Which of 13 crystals that contain nitrogen has a band gap of 0.87 eV, within 0.10 eV? Calculations with r2SCAN in GPAW answer this, one candidate at a time. All structures had first been relaxed with PBEsol, and the present calculations were carried out on these relaxed structures. The table below lists the mean atomic mass, already known, for each of the candidates.

```json
[
  {"candidate": "TaWMo2N2 (P2_1/m)", "mean atomic mass (u)": 97.5},
  {"candidate": "GaIn2N3 (P-3m1)", "mean atomic mass (u)": 56.9},
  {"candidate": "ScGaB2N4 (P-42m)", "mean atomic mass (u)": 24.0},
  {"candidate": "MgGeN2 (R3m)", "mean atomic mass (u)": 31.2},
  {"candidate": "AlGa2N3 (R3)", "mean atomic mass (u)": 34.7},
  {"candidate": "Si3Ge3N8 (R3)", "mean atomic mass (u)": 29.6},
  {"candidate": "Al2GaP2N (Imm2)", "mean atomic mass (u)": 33.3},
  {"candidate": "GaInB2N4 (P2/m)", "mean atomic mass (u)": 32.8},
  {"candidate": "MgGeN2 (P3m1)", "mean atomic mass (u)": 31.2},
  {"candidate": "ZrTaN2 (P-3m1)", "mean atomic mass (u)": 75.0},
  {"candidate": "LiAgH4N2 (Fdd2)", "mean atomic mass (u)": 18.4},
  {"candidate": "Y2GaBN4 (P3m1)", "mean atomic mass (u)": 39.3},
  {"candidate": "ScAl2N3 (P3m1)", "mean atomic mass (u)": 23.5}
]
```

Earlier results for crystals that contain nitrogen show that those with a higher mean atomic mass mostly have a smaller band gap. This guides the choice among the candidates.

Taking ScGaB2N4 as the first candidate, we obtain a band gap of 2.72 eV.

To bring the result down, a crystal with a higher mean atomic mass is chosen, namely GaIn2N3 at 56.9 u, and it yields 0.91 eV.

This meets the target 0.87 eV within the tolerance, and the search among the crystals concludes after two runs.